This search looks for the share of Mo replaced by W that brings the density of MoTeSe (R3m) to 7.3 g/cm³, to within 0.1 g/cm³, using r2SCAN+D3(BJ) in VASP. Runs are available at 0, 33.3, 66.7 and 100 % and at no other settings.

A first calculation at 33.3 % yields 8.1 g/cm³.

The result lies above the target. To find out which way to go, a second run is made at 100 %, and it gives 9.4 g/cm³.

The step took the value further from the target. Trying the other side, at 0 %, gives 7.4 g/cm³.

That is within the tolerance, so the search ends there, after three runs.